**Selecting from crystals of space group Pm that contain nitrogen by formation energy**

This section identifies which of 14 crystals of space group Pm that contain nitrogen has a formation energy of -1.408 eV/atom, within 0.040 eV/atom. We calculated candidates one by one with r2SCAN in GPAW 26.7.0.

The table below lists the volume per atom of each candidate from earlier calculations.

\begin{tabular}{lr}
\hline
candidate & volume per atom (Å³) \\
\hline
ZrHfTi2Mo2N6 & 10.6 \\
NbMoCN & 10.6 \\
Nb2WCN2 & 11.3 \\
Ta2WMoCN & 13.0 \\
Ge2SnN4 & 13.7 \\
Ta2WCN2 & 11.3 \\
Al2In3AsP2N2 & 19.5 \\
Hf2CN & 12.1 \\
AlIn3AsN3 & 16.9 \\
K2PH4N & 18.1 \\
Ta2NbCN2 & 11.7 \\
HfTiMo2N2 & 12.8 \\
ZrHfN & 15.8 \\
NbW2CN2 & 11.1 \\
\hline
\end{tabular}

Among crystals of space group Pm that contain nitrogen, a larger volume per atom mostly goes with a higher formation energy, according to earlier results. This trend guided the search. The first candidate is Ge2SnN4. Its formation energy is 0.018 eV/atom. The value is too high. The next candidate, ZrHfTi2Mo2N6, has a smaller volume per atom of 10.6 Å³ and gives -1.389 eV/atom. This is the crystal that was sought.